Finding the pressure that gives InNi2 (P6_3/mmc) a chosen change in volume per atom

I tried to determine the pressure at which InNi2 (P6_3/mmc) reaches a change in volume per atom of -7.09 %, allowing a deviation of 0.30 %. All runs were done with MACE-MPA-0 in MACE. My calculations are limited to the settings 4, 8, 12 and 16 GPa.

At 16 GPa, where I began, the value came out as -9.14 %. I began with the extreme setting, but the value it gave was too low. All remaining settings lay on one side of it. With 8 GPa I obtained -5.20 %. Using the last two runs for a linear estimate, I expected the target at roughly 11.8 GPa. At 12 GPa, the closest setting I had, the result was -7.29 %. Since this lies within the tolerance, I took it as the final result and stopped.